# Finding a target bulk modulus among crystals that contain zinc

This section looks for a bulk modulus of 19.7 GPa, within 4.0 GPa, among 15 crystals that contain zinc. We compute the bulk modulus of each candidate separately, with PET-MAD-S 1.6 in UPET.

For each candidate, the mean nearest-neighbour distance is known from earlier work. The table collects these results.

| candidate | structure | mean nearest-neighbour distance (Å) |
|---|---|---|
| MgZn2CdS4 | P-42m | 2.38 |
| Li5Zn | P-62m | 2.83 |
| Zn4Si2GeSnN8 | P1 | 1.85 |
| Zn3Hg2SeS4 | Imm2 | 2.40 |
| VZn2Al | P4/mmm | 2.65 |
| YZnAgP2 | P3m1 | 2.58 |
| Zn4TeO7 | F-43m | 1.92 |
| Zn2HgSeS2 | Imm2 | 2.40 |
| NaZnP | P6_3mc | 2.50 |
| ZnCd4Se5 | Imm2 | 2.57 |
| CsZnF3 | cubic perovskite | 2.28 |
| ScZn3B | Pm-3m | 2.26 |
| ZnGaAuSe3 | Cm | 2.43 |
| Zn6Te3SeS2 | P31m | 2.44 |
| ZnCdPb2As4 | I-4 | 2.55 |

Earlier results for crystals that contain zinc show that those with a larger mean nearest-neighbour distance mostly have a lower bulk modulus. This guides the choice of candidate.

The search begins with ZnCdPb2As4, which gives a bulk modulus of 52.4 GPa. The value exceeds the target. A larger mean nearest-neighbour distance is called for. Li5Zn has 2.83 Å and gives 21.0 GPa. This is the answer. Li5Zn reaches 21.0 GPa and meets the target after two runs.